The target is a density of states near the Fermi level of 0.42 states/eV per atom for YGa2 (P6/mmm), with a tolerance of 0.01 states/eV per atom. The setting varied is share of Ga replaced by Sn, and each point is calculated with PW91 in SIESTA 5.4.2. The crystal structures had been relaxed with PBE before these calculations. Only 0, 6.25, 12.5 and 25 % can be used as settings for the runs.

The search begins at 12.5 %, with a result of 0.38 states/eV per atom. The value is too low, but a single point gives no direction. At 0 % the result is 0.44 states/eV per atom. By a linear estimate, the target lies at about 4.2 %. The next run uses 6.25 %, the nearest available, and gives 0.42 states/eV per atom. This meets the target within the tolerance, which ends the search.